Finding the biaxial strain in its plane that gives TiSnSe4 (single layer) a chosen work function

At which biaxial strain in its plane does the work function of TiSnSe4 (single layer) come to 5.966 eV, within 0.010 eV? We determine this with PBE in GPAW 26.7.0. Only the settings 0, +1.2, +2.4 and +4.8 % are open to calculation.

We start at +1.2 % and obtain 5.899 eV. The result falls short of the target, but one run alone does not indicate the direction. A second run at +2.4 % gives 5.962 eV. This is close enough to the target of 5.966 eV, which ends the search after two runs.